# The lattice parameter a of ZrHfS4 (P-3m1) as a function of pressure

Using PBE+D3(BJ) in GPAW, we search for the pressure that gives ZrHfS4 (P-3m1) a lattice parameter a of 3.62 Å, within a tolerance of 0.01 Å. Keep in mind that the runs are limited to 0, 1, 2 and 4 GPa.

At 2 GPa, the first result is 3.59 Å. The current value is too low. From physics, pressure usually shortens the lattice parameters, so the search moves on to 1 GPa. The result is 3.60 Å.

A linear estimate from the last two points puts the target near -1.0 GPa, so we run at 0 GPa, the closest setting, and get 3.62 Å. That meets the target, so we stop after three runs.